Which of 16 films with (110) faces has an ionisation energy of 3.66 eV, within 0.10 eV? Candidates are calculated one at a time, using HSE06 in VASP. These calculations start from structures relaxed with PBEsol.

Known values of the band gap, from earlier calculations, are as follows:

```
candidate        crystal structure                     film  band gap (eV)
Cs2PtI2Br4(110)                  –    8 Å, I at the surface           1.75
YVO4(110)                 I4_1/amd                   10.1 Å           4.28
SrPbTe2(110)                     –   9 Å, Pb at the surface           1.22
AlN(110)                 rock salt                   21.5 Å           2.42
Na2Mg2SbAs(110)               Pmma                    9.0 Å           1.53
BN(110)                zinc blende                    7.6 Å           3.88
CsF(110)                 rock salt                   17.1 Å           5.73
Pb4Se3S(110)                P4/mmm                    9.1 Å           1.26
YScN2(110)                  P4/mmm                   11.7 Å           0.99
ScAlN2(110)                 P4/mmm                   12.9 Å           2.36
Zn2SeO(110)                      –    8 Å, O at the surface           1.63
GaSb(110)              zinc blende                   17.3 Å           1.09
ZnSe(110)              zinc blende                   12.0 Å           2.89
Zn2TeSe(110)                     –   8 Å, Te at the surface           2.61
AlSb(110)                        –  13 Å, Sb at the surface           1.23
ZnS(110)               zinc blende                   15.2 Å           3.60
```

Earlier results cover films with (110) faces. In these, the ionisation energy is mostly higher where the band gap is larger. The search uses this as a guide.

The search starts with Pb4Se3S(110). The result is 4.68 eV. The result is too high. Next is YScN2(110), with a smaller band gap (0.99 eV). It gives 3.72 eV. This is the crystal sought. The search ends after two runs.